I wanted to find the strain along [010] under uniaxial stress at which In2Ge2O7 (C2/m) has a transverse strain of 0.332 % (tolerance 0.070 %), so I ran UPET 0.3.1 with PET-OMat-S at several settings. I can't choose the setting freely. The runs can be done at -2, -1, +1 and +2 % and at no other values.

Starting at +1 %, I got a value of -0.361 %.

The last result was too low, and since a crystal that is stretched in one direction usually shrinks across it, -1 % was the sensible next setting. That run gave 0.307 %.

That falls within the tolerance, so I did not need further runs. It took two runs in all.